**Determination of the pressure at which LaAs (rock salt) attains a prescribed mean nearest-neighbour distance**

At which pressure does the mean nearest-neighbour distance of LaAs (rock salt) come to 3.027 Å, within 0.003 Å? Calculations with PBEsol, carried out in VASP 6.6.1, are used to answer this. Runs are possible at 0, 1, 2, 3 and 4 GPa, and at no intermediate or other setting.

The search begins at 0 GPa, where the result is 3.055 Å. The result so far is too high, and since pressure usually brings the atoms closer together, the setting 1 GPa is the appropriate next step. It gives 3.041 Å. Drawing a straight line through the last two points puts the target near 2.0 GPa. The next run is therefore made at 2 GPa, the nearest available setting, and gives 3.028 Å. This result is acceptable within the tolerance, which ends the search.